**Finding the biaxial strain in the (0001) plane that gives MnFe2Ni9 (P-3m1) a chosen volume per atom**

The target is a volume per atom of 11.150 Å³ for MnFe2Ni9 (P-3m1), within 0.020 Å³, and the variable to adjust is the biaxial strain in the (0001) plane. Each run was a calculation with MEAM in LAMMPS 22 Jul 2025. The calculations were limited to the settings -1.5, -0.75, 0, +0.75 and +1.5 %. Any answer therefore refers to one of these values rather than to a point in between.

At 0 %, the first calculation gives 11.261 Å³. It is known that stretching a crystal usually gives it more volume. As the result up to this point was too high, this pointed towards -1.5 %, which gave 11.039 Å³.

A linear estimate from the last two runs puts the target at roughly -0.75 %, so the next run was at -0.75 %, the closest setting available. It gives 11.149 Å³. Since this is within the tolerance, the search stopped at this point, having taken three runs.

A summary of each run, in the sequence in which they were made, is given in the table below.

| strain (%) | volume per atom (Å³) |
|---|---|
| 0 | 11.261 |
| -1.5 | 11.039 |
| -0.75 | 11.149 |